Choice of the strain along [111] under uniaxial stress for a prescribed band gap of NaF (rock salt)

At which strain along [111] under uniaxial stress does NaF (rock salt) attain a band gap of 8.40 eV (tolerance 0.01 eV)? This is addressed with HSE06@PBE calculations performed in GPAW. The calculations used structures relaxed at the PBEsol level. Calculations are available only at the following settings: -1, 0, +1 and +2 %.

The search starts at 0 %, giving 8.44 eV. The result is above the target. A single run does not indicate the direction, so -1 % is tested next, giving 8.45 eV.

The result moved further from the target, so the setting is reversed to +1 %, yielding 8.40 eV. With this result inside the tolerance, the search concludes after three runs.